## Which of the films that contain sulfur has the wanted ionisation energy

The task is to find, among 12 films that contain sulfur, a crystal with an ionisation energy of 3.95 eV, give or take 0.08 eV. We compute the candidates one by one with PBEsol in GPAW.

We already have the mean nearest-neighbour distance of every candidate from earlier calculations. The table shows them.

```
candidate       crystal structure    film  mean nearest-neighbour distance (Å)
Al2CS(11-20)                 P3m1   3.4 Å                                 1.96
BaSeS(010)                     Cc   4.8 Å                                 2.50
GeS2(110)                   I-42d   7.9 Å                                 2.16
BaS(110)                rock salt   9.1 Å                                 3.01
SnPb2S3(010)                 Immm   8.8 Å                                 2.82
ZnHgSeS(11-20)                R3m   6.1 Å                                 2.36
ZnCdSeS(11-20)                R3m   8.1 Å                                 2.36
CuAsS(100)                   Pnma  11.3 Å                                 2.24
SrAgSF(100)                P4/nmm   8.1 Å                                 2.43
Zn2CdSeS2(100)              I-4m2   7.9 Å                                 2.34
BaS2(010)                    C2/c   7.0 Å                                 2.42
ZnCd3Se3S(010)                 Cm   4.2 Å                                 2.41
```

In films that contain sulfur, a lower ionisation energy mostly goes with a larger mean nearest-neighbour distance, according to earlier results. This guides the search.

1. The first candidate is ZnHgSeS(11-20). Its ionisation energy comes out as 5.67 eV.
2. Above target. SnPb2S3(010) has a larger mean nearest-neighbour distance, 2.82 Å, and gives 4.17 eV.
3. A line through the last two points suggests a mean nearest-neighbour distance of roughly 2.89 Å. Among those left, BaS(110) is closest at 3.01 Å and gives 3.92 eV.

That matches 3.95 eV. The search ends after three runs.